The aim is to find which of 13 crystals of space group P-43m that contain selenium has a Young's modulus of 64.6 GPa, within 3.0 GPa. The Young's modulus is calculated for one candidate at a time with PET-OMAD-S in UPET 0.3.1. For each candidate, the volume per atom from earlier calculations is given below.

```json
[
  {"candidate": "Zn3HgSe4", "volume per atom (Å³)": 23.8},
  {"candidate": "MgBe3Se4", "volume per atom (Å³)": 19.1},
  {"candidate": "Na7LiSe4", "volume per atom (Å³)": 25.0},
  {"candidate": "ZnHg3Se4", "volume per atom (Å³)": 27.0},
  {"candidate": "MgZn3Se4", "volume per atom (Å³)": 23.3},
  {"candidate": "Zn4SeS3", "volume per atom (Å³)": 20.0},
  {"candidate": "K4TiSe4", "volume per atom (Å³)": 31.9},
  {"candidate": "Zn4Se3S", "volume per atom (Å³)": 21.5},
  {"candidate": "Mg3BeSe4", "volume per atom (Å³)": 23.5},
  {"candidate": "ZnBe3Se4", "volume per atom (Å³)": 18.2},
  {"candidate": "Be4SeS3", "volume per atom (Å³)": 14.8},
  {"candidate": "Cd3HgSe4", "volume per atom (Å³)": 28.3},
  {"candidate": "Zn4TeSe3", "volume per atom (Å³)": 23.7}
]
```

The candidates are crystals of space group P-43m that contain selenium. For such crystals of space group P-43m that contain selenium, earlier results link a larger volume per atom with a lower Young's modulus in most cases. The choice relies on this link.

For the first candidate, Cd3HgSe4, the Young's modulus comes out as 40.7 GPa. The value falls short of the target, so the search moves to a smaller volume per atom. Na7LiSe4, at 25.0 Å³, gives 35.3 GPa. Against the trend, Na7LiSe4 moves the result away from the target. The search continues, with volume per atom treated as a guide rather than a rule. Since the value is below the target, a crystal with a smaller volume per atom is chosen next. This is Zn4Se3S (21.5 Å³), which gives 76.2 GPa. Joining the two most recent results by a straight line indicates a volume per atom of about 22.5 Å³. Among those left, MgZn3Se4 (23.3 Å³) lies nearest and gives 62.0 GPa. This crystal is the one that was looked for, and the search ends here.